The goal is a Fermi velocity of 8.35 ×10⁵ m/s for Li (bcc), within 0.01 ×10⁵ m/s. We look for the pressure that gives it. The runs use PBE in Quantum ESPRESSO. The catch is that runs exist for 0, 1, 2 and 3 GPa and for nothing in between.

We start at 0 GPa. The result is 8.39 ×10⁵ m/s.

With the extreme setting yielding an excessive value in the first run, the remaining candidates all lie on a single side. The subsequent calculation at 2 GPa returns 8.30 ×10⁵ m/s.

Draw a straight line through the last two runs. It hits the target at about 0.9 GPa. The nearest setting we can use is 1 GPa, and it gives 8.35 ×10⁵ m/s.

That is close enough to the target. The search took three runs.